# Searching crystals that contain aluminium for a target formation energy

Which of 10 crystals that contain aluminium has a formation energy of -1.0862 eV/atom, within 0.0500 eV/atom? We calculate the formation energy one candidate at a time with r2SCAN in the unnamed code.

From earlier calculations, the volume per atom of every candidate is already known:

| candidate | volume per atom (Å³) |
|---|---|
| NbAlO4 (C2/m) | 11.76 |
| Al2GaBN4 (Pm) | 9.45 |
| TiNbAl2 (I4/mmm) | 16.30 |
| MgAlSi (P4/nmm) | 17.78 |
| Al7BN8 (P3m1) | 9.80 |
| Ti3V3Al2C4 (P-3m1) | 11.69 |
| Sc2AlIn2N5 (C2/m) | 11.31 |
| Zr3Ta3Al2C4 (P3m1) | 14.53 |
| Al5GaIn2Sb4As4 (P1) | 28.02 |
| Al5Ga3Sb4As4 (Cm) | 26.56 |

Among crystals that contain aluminium, a larger volume per atom has mostly gone with a higher formation energy in earlier results, and the search uses this as a guide.

The first candidate is TiNbAl2, with a formation energy of -0.4450 eV/atom. With the result too high, we turn to Ti3V3Al2C4, which has a smaller volume per atom (11.69 Å³). Result: -0.7944 eV/atom. The value lies above the target. Next is Al2GaBN4, whose volume per atom of 9.45 Å³ is smaller, and it gives -1.1056 eV/atom. That matches the target of -1.0862 eV/atom, and the search among crystals stops here.